I tried to determine the biaxial strain in its plane at which Bi3SbTe6 (single layer) reaches a band gap of 1.007 eV, allowing a deviation of 0.020 eV. All runs were done with PBEsol in GPAW. Only -3, -1.5, 0, +1.5 and +3 % could be used as settings in my runs.

For a starting point I chose +1.5 %. This gave 0.684 eV. With the value too low and only one point so far, I needed a second run to see the trend. At 0 % I got 0.825 eV. Using the last two runs for a linear estimate, I expected the target at roughly −1.9 %. At −1.5 %, the closest setting I had, the result was 0.940 eV. I drew a straight line through my last two results, which crosses the target near −2.4 %. The nearest setting available was −3 %, giving 1.020 eV. The result is within the tolerance, which ended the search after four runs.